The strain along [001] under uniaxial stress at which NbW2MoSe8 (Pmm2) reaches a target density

The question here is which strain along [001] under uniaxial stress gives NbW2MoSe8 (Pmm2) a density of 8.09 g/cm³, within 0.02 g/cm³. We calculate the density with PBE+D3(BJ), using VASP. Our runs are limited to the settings -3, -1.5, 0, +1.5 and +3 %.

The first run, at 0 %, gives 8.19 g/cm³.

So far the result is too high. We know that stretching a crystal usually lowers its density. This points to +1.5 %, which yields 8.12 g/cm³.

We are moving the right way but have not yet reached the target, so we continue to +3 % and obtain 8.04 g/cm³.

Settings +1.5 % and +3 % sit next to each other, and their results enclose 8.09 g/cm³. Neither one is close enough, so the search ends without a match. The nearest result comes from +1.5 % (8.12 g/cm³). Interpolating linearly between them gives about +2.1 %.